Finding a crystal with a chosen maximum gap near the Fermi level among boron-doped crystals

To find which of 11 boron-doped crystals has a maximum gap near the Fermi level of 4.76 eV within 0.20 eV, candidates are calculated one at a time with r2SCAN+rVV10 in the unnamed code. For each candidate, the distance to the site's neighbours is already known from earlier calculations:

| candidate | crystal structure | defect | mean distance to neighbours (Å) |
|---|---|---|---|
| GaP | zinc blende | B-doped, cell of 54 atoms | 2.0791 |
| GaSb | zinc blende | B-doped, cell of 32 atoms | 2.3453 |
| ZnS | wurtzite | B-doped, cell of 36 atoms | 1.9999 |
| ZnSe | wurtzite | B-doped, cell of 36 atoms | 2.1534 |
| In2Ge2O7 | Fd-3m | B-doped, cell of 44 atoms | 2.1043 |
| SnS2 | P6_3mc | B-doped, cell of 24 atoms | 2.7071 |
| Si2Ge3Sn | Cm | B-doped, cell of 36 atoms | 2.1740 |
| InGaZnO4 | R3m | B-doped, cell of 28 atoms | 1.5258 |
| Mg2SiO4 | P-3m1 | B-doped, cell of 42 atoms | 1.4943 |
| Y2Si2O7 | P2_1/m | B-doped, cell of 44 atoms | 1.4738 |
| Si2Ge | P3m1 | B-doped, cell of 54 atoms | 2.0870 |

For boron-doped crystals, earlier results suggest that the maximum gap near the Fermi level is mostly smaller where the distance to the site's neighbours is larger. The choice of candidates follows this trend.

For the first candidate, B-doped ZnS, the result is 2.66 eV. To bring the value up, a crystal with a smaller distance to the site's neighbours is chosen: B-doped InGaZnO4, at 1.5258 Å. It gives 1.70 eV. Contrary to the rule of thumb, B-doped InGaZnO4 took the value further from the target. The distance to the site's neighbours is evidently not the only factor, and the search goes on. Since the value is too low, the search turns to a smaller distance to the site's neighbours, choosing B-doped Y2Si2O7 (1.4738 Å). It gives 4.84 eV. That matches the target of 4.76 eV, and the search stops with this crystal.